Finding the strain along [010] under uniaxial stress at which ZrWMo2N4 (P2/m) reaches a target mean nearest-neighbour distance

Goal: find the strain along [010] under uniaxial stress that gives ZrWMo2N4 (P2/m) a mean nearest-neighbour distance of 2.167 Å, to within 0.001 Å. Method: PBEsol in Quantum ESPRESSO 7.5. Only -1.5, 0, +1.5 and +3 % can be used as settings.

We start at -1.5 %. The result is 2.164 Å. We try +1.5 % next, because the value is too low and stretching a crystal usually moves its atoms apart. The run gives 2.170 Å. From the last two runs, a linear estimate gives about 0.0 %. The closest setting we can use is 0 %. This gives 2.167 Å. This meets the target of 2.167 Å. The search took three runs.